A search of films with (001) faces for a specified maximum atomic spin moment

The aim is to find which of 9 films with (001) faces has a maximum atomic spin moment of 2.684 μB within 0.070 μB. Calculations with LDA (VWN) in FLEUR treat the candidates one after the other. The crystal structures come from a prior relaxation with PBE.

The following table collects the density of states near the Fermi level of each candidate as obtained in earlier calculations.

| candidate | crystal structure | film | DOS within 0.2 eV of the Fermi level (states/eV per atom) |
|---|---|---|---|
| Fe4Co(001) | I4/mmm | 21.4 Å | 0.953 |
| Fe2CoRh(001) | Cmcm | 8.3 Å | 0.844 |
| Fe3Co2(001) | – | 9 Å, Co at the surface | 1.544 |
| Fe(001) | – | 9 Å, Fe at the surface | 0.976 |
| MnFeO2(001) | I4_1/amd | 8.9 Å | 0.682 |
| Fe3Cu2(001) | – | 9 Å, Cu at the surface | 0.956 |
| GdScSb2(001) | – | 12 Å, Gd at the surface | 0.206 |
| MnCu5(001) | P2/m | 6.3 Å | 0.496 |
| MnFe2CoNi2(001) | P2/m | 6.1 Å | 0.896 |

The choice of candidates follows a trend seen in earlier results for films with (001) faces. In these, a higher density of states near the Fermi level usually comes with a smaller maximum atomic spin moment. The first candidate is MnCu5(001), whose maximum atomic spin moment comes out at 3.323 μB. The result lies above the target, which points to MnFeO2(001) with its higher density of states near the Fermi level of 0.682 states/eV per atom. It yields 4.116 μB. Contrary to the rule of thumb, MnFeO2(001) takes the value further from the target. The density of states near the Fermi level evidently does not decide the outcome alone, and the search goes on. To bring the value down, we move to Fe(001), which has a higher density of states near the Fermi level (0.976 states/eV per atom). Its result is 2.650 μB. This crystal is therefore the one we look for, and the search ends.